## Searching crystals that contain lithium for a wanted band gap

The goal is a band gap of 2.571 eV, within 0.200 eV. The candidates are 13 crystals that contain lithium. We compute them one by one using PBE+D4 in VASP 6.6.1. Before these calculations, the crystal structures had been relaxed. The method for that was PBEsol.

Before any run, we have the mean atomic mass of each candidate. It is listed below.

```
candidate    structure  mean atomic mass (u)
LiBeN           P2_1/c                    10
Na2LiN3O6         Imm2                    16
LiInAsCl           R3m                    58
Li2Br3            R-3c                    51
NaLi4F5         I4/mmm                    15
Li3Ag            Fm-3m                    32
Li2AlAg          F-43m                    37
Li2HIO            Pnma                    32
LiCu7O4           C2/m                    43
Cs2LiGaI6       P4/mmm                   110
Li6HS2Cl            C2                    14
Cs2LiGaH4F2       C2/m                    38
NaLi2H3          P-3m1                     7
```

Earlier results give us a hint for crystals that contain lithium. Those with a higher mean atomic mass mostly have a smaller band gap. We let this guide the choice.

1. We start with Li2AlAg. The result is 0.000 eV.
2. Too low. We move to LiBeN, whose mean atomic mass is lower at 10 u. That gives 2.696 eV.

This meets 2.571 eV within the tolerance. So the search has found its crystal.